# Identifying a crystal with a prescribed maximum zone-centre phonon frequency without LO shift among crystals that contain indium

This section searches 10 crystals that contain indium for one whose maximum zone-centre phonon frequency without LO shift equals 350.31 cm⁻¹, allowing a deviation of 20.00 cm⁻¹. Each candidate is calculated separately in the unnamed code with r2SCAN.

Values of the volume per atom, obtained in earlier calculations, are available for all candidates and are given below.

| candidate | structure | volume per atom (Å³) |
|---|---|---|
| Al3InAs4 | P-43m | 24.135 |
| InSb | wurtzite | 35.230 |
| AlInIr6 | P4/mmm | 14.756 |
| InGaZnO4 | R3m | 11.645 |
| AlInAu6 | P4/mmm | 17.614 |
| GaIn3As4 | P3m1 | 27.083 |
| GaIn3N4 | P3m1 | 14.535 |
| AlIn2P3 | Imm2 | 23.839 |
| InP | zinc blende | 25.762 |
| GaIn3P4 | P3m1 | 24.379 |

Among crystals that contain indium, a larger volume per atom has generally been found to accompany a lower maximum zone-centre phonon frequency without LO shift in earlier results. The selection of candidates is guided accordingly.

The first candidate is InGaZnO4, with a maximum zone-centre phonon frequency without LO shift of 648.14 cm⁻¹. Since the result exceeds the target, the next candidate is chosen with a larger volume per atom. This is AlIn2P3, with a volume per atom of 23.839 Å³, and its calculation yields 421.07 cm⁻¹. The straight line defined by the last two results reaches the target at a volume per atom of approximately 27.639 Å³. The next calculation is therefore made for GaIn3As4, whose volume per atom of 27.083 Å³ is closest, and gives 250.15 cm⁻¹. A linear estimate from the last two results puts the target near a volume per atom of 25.182 Å³. The closest remaining candidate is InP (25.762 Å³), which yields 295.91 cm⁻¹. Since the result falls short of the target, the next candidate is chosen with a smaller volume per atom. This is Al3InAs4, with a volume per atom of 24.135 Å³, and its calculation yields 367.96 cm⁻¹. This crystal is therefore the one that was sought, and the search ends after five runs.